## Locating the biaxial strain in its plane at which HfS2 (single layer) reaches a target minimum optical phonon frequency

We search for the biaxial strain in its plane at which the minimum optical phonon frequency of HfS2 (single layer) reaches 159.45 cm⁻¹ within 0.70 cm⁻¹, using r2SCAN calculations in GPAW. The available settings are limited to -1.5, 0, +1.5 and +3 %.

We start at +1.5 % and obtain 151.55 cm⁻¹. This is too low, and a single run does not show which way to go, so we add a run at 0 %. It gives 156.54 cm⁻¹.

A linear estimate from the last two runs places the target near -0.9 %. We run the closest available setting, -1.5 %, and obtain 159.72 cm⁻¹. At -1.5 %, the value of 159.72 cm⁻¹ lies within the tolerance, so the search stops here after three runs.